### Selection of crystals that contain indium by band gap

The question was which of 13 crystals that contain indium had a band gap of 1.261 eV, within 0.080 eV. The band gap was calculated for one candidate at a time with WC in Quantum ESPRESSO. The calculations used structures previously relaxed with PBEsol.

The mean atomic mass was already known for each candidate and is listed below.

<table>
<tr><th>candidate</th><th>structure</th><th>mean atomic mass (u)</th></tr>
<tr><td>Ga2InSb3</td><td>I-4m2</td><td>103</td></tr>
<tr><td>InCuO2</td><td>P3m1</td><td>53</td></tr>
<tr><td>ScAl2In3N6</td><td>P31m</td><td>44</td></tr>
<tr><td>InCuPt2</td><td>P4/mmm</td><td>142</td></tr>
<tr><td>InAgAu2</td><td>Pmm2</td><td>154</td></tr>
<tr><td>ScAl2InS6</td><td>R3</td><td>41</td></tr>
<tr><td>InBSb2</td><td>P3m1</td><td>92</td></tr>
<tr><td>Al3Ga2InP6</td><td>Cm</td><td>43</td></tr>
<tr><td>YAl2InN4</td><td>Pmmm</td><td>39</td></tr>
<tr><td>ScInO3</td><td>R3c</td><td>42</td></tr>
<tr><td>Ga3In2As3P2</td><td>Imm2</td><td>73</td></tr>
<tr><td>InFe2Co4Si</td><td>R-3m</td><td>61</td></tr>
<tr><td>GaInBi2O6</td><td>P-6m2</td><td>70</td></tr>
</table>

Earlier results for crystals that contain indium showed that those with a higher mean atomic mass mostly had a smaller band gap, and this guided the choice of candidates.

First, ScAl2InS6 was taken, giving a band gap of 1.891 eV.

Too high. The search moved to a higher mean atomic mass and chose GaInBi2O6, at 70 u, which gave 1.271 eV.

This crystal matched the target of 1.261 eV, and the search was ended after two runs.